Sought: the share of Ga replaced by Ti that gives GaN (rock salt) an entropy at 298 K of 18.6 J/(K·mol of atoms) ± 0.2 J/(K·mol of atoms). Method: PET-OMAD-S. Program: UPET 0.3.1. Calculations are available only at 0, 25, 50, 75 and 100 %.

The search begins at 50 % with a result of 17.0 J/(K·mol of atoms). Below target, direction unknown. A second run at 75 % gives 15.5 J/(K·mol of atoms). A straight line through the last two runs reaches the target at about 23 %. The nearest available setting is 25 %, which gives 18.7 J/(K·mol of atoms). The deviation from the target 18.6 J/(K·mol of atoms) is within the tolerance, so the search stops here.